### Selecting among crystals of space group P-6m2 by Debye temperature

Using PBEsol in VASP, we calculate the Debye temperature of 11 crystals of space group P-6m2 one by one until a value of 177.0 K, within 20.0 K, is found.

Values of mean nearest-neighbour distance for all candidates, known from earlier calculations, are collected in the table below.

```
candidate   mean nearest-neighbour distance (Å)
Ta2NbCN2                                   2.22
AlGaIn2S6                                  2.43
TaMo2CN2                                   2.18
MgHgSe2                                    2.63
ZrTaN2                                     2.21
CoCu2Ag                                    2.52
Y4As2Se3                                   2.80
CuIr3                                      2.65
K3IBr2                                     3.34
RbSr2AsBr2                                 3.21
Al3Ru3W2                                   2.66
```

For crystals of space group P-6m2, earlier results indicate that the Debye temperature is mostly lower where the mean nearest-neighbour distance is larger. This trend guides the search. The calculation begins with Ta2NbCN2 and yields 618.9 K. To lower the result, we select RbSr2AsBr2, with a larger mean nearest-neighbour distance of 3.21 Å. Its value is 188.1 K. With a result matching 177.0 K, this crystal is the one sought, identified after two runs.